### Finding a chosen band gap among crystals of space group P6_222

Which of 12 crystals of space group P6_222 has a band gap of 3.9 eV, within 0.3 eV? The band gap is calculated for one candidate at a time. The calculations use r2SCAN in the unnamed plane-wave code. Earlier calculations give the mean nearest-neighbour distance of each candidate. The table lists them.

| candidate | mean nearest-neighbour distance (Å) |
|---|---|
| GeO2 | 1.73 |
| TiO2 | 1.81 |
| TaSi2 | 2.57 |
| CdSe | 2.68 |
| SiO2 | 1.61 |
| NbGa2 | 2.68 |
| HfSn2 | 3.00 |
| NbGe2 | 2.67 |
| MoSn2 | 2.90 |
| GeS2 | 2.24 |
| CO2 | 1.38 |
| SnO2 | 1.92 |

Among crystals of space group P6_222, a larger mean nearest-neighbour distance mostly goes with a smaller band gap. Earlier results show this. We use it to pick the next candidate.

The first calculation is for GeS2. It gives a band gap of 1.3 eV.

Too low. The next candidate needs a smaller mean nearest-neighbour distance. That is GeO2, at 1.73 Å. Its result is 4.0 eV.

That is close enough to 3.9 eV. So this crystal is the answer. It took two runs.